We look for the strain along [0001] under uniaxial stress that brings the band gap of MgCN2 (R-3m) to 3.894 eV. A deviation of 0.010 eV is allowed. The method is TM, in VASP 6.6.1. Runs are possible only at -3, -2, -1 and 0 %.

We begin at 0 % and get 3.791 eV. Run one used an end setting and came out too low. That leaves settings on one side only. Next is -2 %, which gives 3.988 eV. A linear estimate from the last two runs gives about -1.0 %. The closest setting we can use is -1 %. The result is 3.890 eV. That is close enough. The search took three runs.

The runs are collected in the following table, in the order they were made.

| strain (%) | band gap (eV) |
|---|---|
| 0 | 3.791 |
| -2 | 3.988 |
| -1 | 3.890 |